Suppose we need a crystal with a Debye temperature of 219 K, within 4 K, and we have 10 crystals that contain tellurium to choose from. The Debye temperature is calculated with MACE-MPA-0 in MACE 0.3.16, one candidate at a time.

We already know the mean atomic mass for all candidates, and it is listed below.

| candidate | structure | mean atomic mass (u) |
|---|---|---|
| LaTeO | Cmce | 94 |
| Zn4TeSe3 | P-43m | 78 |
| TlAgTe | P-6m2 | 147 |
| Cd6TeSe4S | P3m1 | 96 |
| Zn2AlAgTe4 | I-42m | 97 |
| Hg6TeSe4S | P3m1 | 140 |
| Zn2TeSe | R-3m | 84 |
| GeSb2Te2Se2 | R-3m | 104 |
| Zn3Te2Se | P3m1 | 88 |
| Zn6TeSe4S | P3m1 | 72 |

Earlier results for crystals that contain tellurium show that those with a higher mean atomic mass mostly have a lower Debye temperature, and we can use this to guide our choice. The first candidate is Zn6TeSe4S, and the calculation gives a Debye temperature of 252 K. This is too high, so we next try a crystal with a higher mean atomic mass: Zn3Te2Se, whose mean atomic mass is 88 u. It gives 220 K. This crystal therefore meets the target of 219 K within the tolerance, and the search stops after two runs.